Finding the biaxial strain in the (10-10) plane that sets the minimum direct gap of ZnTe (wurtzite)

The minimum direct gap of ZnTe (wurtzite) should come to 0.951 eV, give or take 0.010 eV. We vary the biaxial strain in the (10-10) plane and compute the minimum direct gap with rev-vdW-DF2 in CP2K. Calculations exist for -2.4, -1.2, 0 and +1.2 % and for no other settings.

The first run, at -1.2 %, gives 1.006 eV. The result is above the target. A single run cannot tell the direction, so the next one is at -2.4 %. It gives 1.040 eV. From the last two runs, a straight line hits the target at roughly +0.7 %. At +1.2 %, the closest setting, the result is 0.821 eV. At -1.2 % and +1.2 % the value is on opposite sides of the target. A run at 0 % gives 0.947 eV. That matches 0.951 eV within the tolerance, and the search is done.